The question here is which of 13 crystals that contain zinc has a band gap of 0.315 eV, to within 0.050 eV. I calculated the band gap of the candidates one after another with WC, using FLEUR. I took the crystal structures from earlier relaxations performed with PBEsol.

The following table lists the mean atomic mass, already known for every candidate.

```
candidate         mean atomic mass (u)
ZnIn2O4 (spinel)                 51.29
SrZn2As2 (P-3m1)                 73.64
Zn3CdAu4 (R-3m)                 137.05
ZnSe (P6_3mc)                    72.18
Li2ZnCdP2 (R3m)                  42.27
ZnAu (R-3m)                     131.18
ZnCdSe2 (P-4m2)                  83.93
ZnCd3Au4 (R-3m)                 148.81
Ba2ZnSb2 (Ibam)                 116.71
ZnSe (P6_222)                    72.18
Mn3Zn2Au (Cmmm)                  82.09
ZnNi (P4/mmm)                    62.04
ZnCd3Se3S (Amm2)                 83.95
```

For crystals that contain zinc, previous results indicate that the band gap is mostly smaller when the mean atomic mass is higher. This guided my selection. I started the search with ZnIn2O4, whose band gap came out as 1.272 eV. Since the result is above the target, the next candidate was Ba2ZnSb2, with a higher mean atomic mass of 116.71 u. This gave 0.267 eV. This matches the target of 0.315 eV within the tolerance, so the search ended here after two runs.